At which biaxial strain in the (001) plane does the band gap of ZnTe (zinc blende) reach 0.828 eV, within 0.010 eV? Calculations with LDA (VWN) in FLEUR MaX-R8.1 answer this. The crystal structures had been relaxed with PBEsol before these calculations. Runs are possible only at the following settings: 0, +1, +2 and +3 %.

Starting at +1 % gives 1.010 eV.

Too high. With one run the direction is unknown, so a second run is made at +2 %: 0.920 eV.

Taking the last two runs as a straight line, the target falls at about +3.0 %. The closest setting available, +3 %, yields 0.834 eV.

This is within the tolerance. The search is complete after three runs.

For reference, the complete sequence of runs is tabulated below.

\begin{tabular}{lr}
\hline
strain (\%) & band gap (eV) \\
\hline
1 & 1.010 \\
2 & 0.920 \\
3 & 0.834 \\
\hline
\end{tabular}